You wanted to know what pressure brings the Fermi velocity of NbRu3 (Cu3Au type) to 5.184 ×10⁵ m/s, give or take 0.010 ×10⁵ m/s. I ran r2SCAN+rVV10 calculations in VASP to find out. I should mention that I'm limited to 0, 2.5, 5, 7.5 and 10 GPa, and runs at any other setting aren't possible.

Starting at 5 GPa, I obtained 5.297 ×10⁵ m/s.

Too high, then, though from one point there's no telling which way to go. I therefore did a second run at 0 GPa, which came out at 5.182 ×10⁵ m/s. That falls within the tolerance, so no further runs were needed.